The question is which biaxial strain in the (0001) plane gives AlCuO2 (P6_3/mmc) a density of 4.81 g/cm³, with a tolerance of 0.02 g/cm³. Runs with CHGNet 0.3.0 in the chgnet package settle it. The calculations cover only the settings -2, -1, 0, +1 and +2 %.

We start the search at 0 %, which gives 4.98 g/cm³. The value so far is too high. Since stretching a crystal usually lowers its density, the next run moves to +2 %, which gives 4.82 g/cm³. Here the result reaches the target of 4.81 g/cm³ within the tolerance, and the search ends.